We search 13 crystals of space group C2/m for a shear modulus of 125 GPa, within 4 GPa. Each candidate is calculated in turn with MACE-MPA-0 in MACE. The table below gives the volume per atom of every candidate. These values come from earlier calculations.

```
candidate	volume per atom (Å³)
Zr2HfVS8	22.378
Sc3Al2InN6	10.899
Mn2Co4NiPdO8	10.930
Sr4ScNbS8	25.765
ZrTi2N3	10.580
Co4NiPdPt2O8	10.752
Sr4RhSbO8	14.771
Hf3WO8	12.692
Ni3Ag2Sn2	17.682
Ba2LaAg5O6	17.603
Ti2W3Si4	14.486
Cu3AuSn4	20.524
YSc4N5	12.229
```

Earlier work on crystals of space group C2/m shows a trend. A larger volume per atom mostly comes with a lower shear modulus. The next candidate is chosen with this in mind.

The search begins with Ni3Ag2Sn2, which gives a shear modulus of 22 GPa.

This is too low. So a crystal with a smaller volume per atom is next: ZrTi2N3, with a volume per atom of 10.580 Å³. It gives 124 GPa.

This crystal meets the target of 125 GPa. No more candidates need testing.